The goal is a volume per atom of 10.6 Å³, within 0.7 Å³. The candidates are 16 crystals that contain arsenic. We compute them one by one using MACE-MPA-0 in MACE 0.3.16.

Each candidate comes with a known mean atomic mass. The table shows these values.

| candidate | mean atomic mass (u) |
|---|---|
| In2AsO5 (P-1) | 48.07 |
| Zn2Ge2AsP3 (C2) | 55.48 |
| AlGa2In2As5 (C2) | 77.07 |
| Ca2MgAs2H4O10 (P-1) | 22.02 |
| AlGaInAs3 (P6_3mc) | 72.72 |
| GaIn5SbAs5 (P3m1) | 95.02 |
| Al2BAs3 (P3m1) | 48.26 |
| GaIn3As4 (P-43m) | 89.23 |
| NaAsF6 (Fm-3m) | 26.49 |
| TaNb2AsP2 (Cm) | 83.94 |
| SrAl2InAs (P3m1) | 66.27 |
| Ga4Sb3As (Amm2) | 89.89 |
| In6AsP2N3 (P3m1) | 72.32 |
| WAsO4 (I4_1/a) | 53.79 |
| GaB5Sb3As3 (Cm) | 59.48 |
| AlGa2InAs2N2 (P3m1) | 57.39 |

Among crystals that contain arsenic, earlier results link the two properties. A higher mean atomic mass mostly comes with a larger volume per atom. That guides the next choice. The search begins with NaAsF6. Its volume per atom is 17.4 Å³. That is too high. So we want a crystal whose mean atomic mass is lower. We take Ca2MgAs2H4O10, with a mean atomic mass of 22.02 u. It gives 11.0 Å³. That result falls inside the tolerance. The search ends here with this crystal, after two runs.